### Locating the biaxial strain in the (100) plane that yields a desired mean nearest-neighbour distance for Ta2O5 (Cmmm)

The aim is a mean nearest-neighbour distance of 1.933 Å (tolerance 0.001 Å) for Ta2O5 (Cmmm), to be reached by varying the biaxial strain in the (100) plane. Calculations use r2SCAN in VASP. Only the settings -0.5, 0, +0.5 and +1 % are admissible for the calculations.

At 0 %, the initial calculation yields 1.936 Å.
The value obtained so far is too high. It is known that stretching a crystal usually moves its atoms apart, so the search moves to -0.5 % and obtains 1.933 Å.
The result is close enough to the target of 1.933 Å, so no further runs are needed.